The aim is to find the biaxial strain in the (0001) plane at which the volume per atom of Zn3TlAs2P (P-6m2) comes to 22.46 Å³, within 0.02 Å³. Calculations with PET-OMat-S in UPET are used for this. The available settings are limited to -1, -0.5, 0, +0.5 and +1 %, and no runs can be made at other values.

The initial run at 0 % gives a value of 22.36 Å³. It is known that stretching a crystal usually gives it more volume. With the current value too low, this points to +0.5 % as the next setting, which gives 22.47 Å³.

This value meets the tolerance, and no further runs are needed. By interpolation between the runs, the exact value of 22.46 Å³ corresponds to about +0.455 %.